Here 12 crystals that contain magnesium are checked one at a time for a band gap of 1.0 eV, to within 0.1 eV, using revTPSS in VASP.

We have the formation energy for all candidates from earlier calculations. They are listed here.

| candidate | formation energy (eV/atom) |
|---|---|
| MgNi3C (Pm-3m) | -0.12 |
| Mg2PBr (P-6m2) | -0.78 |
| MgScAg2 (Heusler) | -0.26 |
| Ca2MgP2O8 (R-3m) | -2.73 |
| Mg4Si2GeSnN8 (P1) | -0.87 |
| NaMgBi (P4/nmm) | -0.42 |
| Mg2TeS (Cm) | -1.15 |
| Mg2ZrTiO6 (P4/mmm) | -2.50 |
| Mg2ZnCdS2O2 (Pm) | -1.43 |
| MgSe (NiAs type) | -1.36 |
| KMgBi (P4/nmm) | -0.49 |
| MgRh (CsCl type) | -0.36 |

We can use a trend seen before in crystals that contain magnesium: a higher formation energy mostly comes with a smaller band gap. It points to the next candidate.

The search opens with MgScAg2, whose band gap is 0.0 eV. Since the result is too low, we turn to Mg2PBr, which has a lower formation energy (-0.78 eV/atom). It gives 1.0 eV. That matches 1.0 eV within the tolerance, so this is our crystal.